### Finding the strain along [1-100] under uniaxial stress at which SrGa2 (P6/mmm) reaches a target Fermi velocity

The question here is the strain along [1-100] under uniaxial stress at which the Fermi velocity of SrGa2 (P6/mmm) comes to 5.04 ×10⁵ m/s, within 0.03 ×10⁵ m/s. It is answered by calculations with PBEsol in SIESTA 5.4.2. Calculations can be done at 0, +1.5, +3 and +4.5 % and at no other setting.

At +1.5 %, the first run gives 5.42 ×10⁵ m/s. Too high as it stands, the result leaves the direction open, so a second run is made at 0 %, giving 5.64 ×10⁵ m/s.

By a linear estimate from the last two runs, the target lies at about +4.1 %. The next run is at +4.5 %, the nearest available setting, and gives 5.05 ×10⁵ m/s. The result lies close enough to 5.04 ×10⁵ m/s, so the search stops after three runs.

Every run described above is included in the table below, which keeps the order in which the runs were made.

```
strain (%)	mean Fermi velocity (×10⁵ m/s)
1.5	5.42
0	5.64
4.5	5.05
```